A target ionisation energy among sheets that contain chlorine

Of 10 sheets that contain chlorine, one is sought whose ionisation energy is 8.3 eV, within 0.1 eV. Runs use r2SCAN+rVV10 in VASP, one candidate after another.

The band gap of every candidate is already known from earlier calculations. The values are these.

```
candidate          form  band gap (eV)
CrClO          3 layers           1.48
CrCl3          2 layers           2.44
Bi2BrClO2  single layer           2.96
CdCl2          2 layers           4.42
ScTeCl     single layer           2.29
Mg3ICl5    single layer           5.82
ZrNCl          2 layers           2.12
Sc2CCl2        3 layers           1.12
GaTeCl     single layer           2.69
CoCl2      single layer           1.51
```

For sheets that contain chlorine, earlier results link a larger band gap with a higher ionisation energy in most cases. That trend steers the choice of candidate.

The search starts with CoCl2, whose ionisation energy comes out at 6.9 eV.

Since the value is too low, CdCl2 is chosen for its larger band gap of 4.42 eV. Its result is 8.3 eV.

This is the crystal that was looked for, so the search ends here.